**Y2Sc3N5 (C2/m): transverse strain against strain along [100] under uniaxial stress**

The transverse strain of Y2Sc3N5 (C2/m) should come to 0.6 %, within 0.1 %. Runs with PBEsol in VASP 6.6.1 search for the strain along [100] under uniaxial stress that gives it. We can run at -3, -1.5, +1.5 and +3 % only.

The search starts at -1.5 %, which gives 0.3 %. The value so far is too low. Since a crystal that is stretched in one direction usually shrinks across it, the next run uses -3 %, which gives 0.6 %. This is within tolerance of the target, so the search ends.